**Crystals that contain antimony: matching a target maximum zone-centre phonon frequency without LO shift**

Target: a maximum zone-centre phonon frequency without LO shift of 308 cm⁻¹, within 10 cm⁻¹. The candidates are 11 crystals that contain antimony. Their maximum zone-centre phonon frequency without LO shift is calculated one by one with PET-MAD-S 1.6 in UPET 0.3.1. Earlier calculations give the mean nearest-neighbour distance of each candidate. The table lists them.

```
candidate           mean nearest-neighbour distance (Å)
GaSnSbS4 (I-4m2)                                   2.58
In5BiSb3P (R3m)                                    2.76
AlIn2SbAs2 (Imm2)                                  2.60
Al3InSb4 (Amm2)                                    2.69
AlIn2SbAs2 (P3m1)                                  2.58
AlSb (zinc blende)                                 2.68
Ga5Sb4N (I-4)                                      2.31
B4Sb2PN (R3m)                                      1.93
Sr2Ag2SbAs (P-6m2)                                 2.92
Sn3Sb5 (P4mm)                                      2.88
La2SbClF2 (P4mm)                                   2.74
```

Among crystals that contain antimony, a larger mean nearest-neighbour distance mostly goes with a lower maximum zone-centre phonon frequency without LO shift. Earlier results show this. The choice of candidate follows from it.

First candidate: Sr2Ag2SbAs. The calculation gives 177 cm⁻¹. That is too low. The next candidate has a smaller mean nearest-neighbour distance. It is In5BiSb3P, with a mean nearest-neighbour distance of 2.76 Å. It gives 301 cm⁻¹. The match is found. The search ends here, after two runs.